We seek, among 10 crystals that contain sulfur, one whose formation energy is −1.11 eV/atom within 0.03 eV/atom, calculating the formation energy of one candidate at a time with PBE+D3(BJ) in VASP.

The volume per atom of each candidate is known from earlier calculations:

```
candidate    structure  volume per atom (Å³)
BiSbSeS2           R3m                  25.4
ZrSnS4            C2/m                  22.4
Nb2Sn2Se5S3       P3m1                  21.7
Hf2TaSe4S2          Cm                  22.2
Hf3V2Se8S2        P3m1                  21.6
TiSn4SeS9         P3m1                  22.0
W2Se3S            P3m1                  19.2
HfMoS4            P2/m                  18.7
TaNbS2O2            Cm                  15.9
Al4Te2SeS           Pm                  26.7
```

For crystals that contain sulfur, earlier results indicate that volume per atom and formation energy mostly rise together: a larger volume per atom usually means a higher formation energy. The next candidate is picked on this basis.

Run 1, TiSn4SeS9: −0.66 eV/atom. Since the last result is too high, the next candidate has a smaller volume per atom: HfMoS4, at 18.7 Å³, giving −1.13 eV/atom. The result matches the target −1.11 eV/atom, so this is the crystal looked for. The search stops after two runs.